For Ca2Ga3Ag3 (Pm), we search for the biaxial strain in the (010) plane that brings the volume per atom to 21.92 Å³, allowing a deviation of 0.08 Å³. All runs use PBE in GPAW. Only the following settings are available for runs: -3, -1.5, 0, +1.5 and +3 %.

Starting at 0 %, we find 21.50 Å³. The value so far is too low. Since stretching a crystal usually gives it more volume, the next setting should be +1.5 %. The run at +1.5 % gives 21.91 Å³. We have reached the target of 21.92 Å³ within the tolerance, which ends the search.